The following runs, performed with PBEsol in Quantum ESPRESSO 7.5, seek the strain along [001] under uniaxial stress that brings the elastic constant C13 of Al2InBN4 (P-42m) to 150 GPa, with a tolerance of 1 GPa. Calculations are available only at the following settings: -2, -1, 0, +1 and +2 %.

The search begins at -2 %, where the result is 166 GPa.

At the extreme setting used first, the value was too high. This leaves only the settings on one side to be tried. The run at -1 % gives 161 GPa.

A linear estimate based on the last two results places the target near +1.2 %. The closest setting that can be used is +1 %, and it yields 149 GPa.

The target is thus met at +1 %, with a value of 149 GPa. The search took three runs.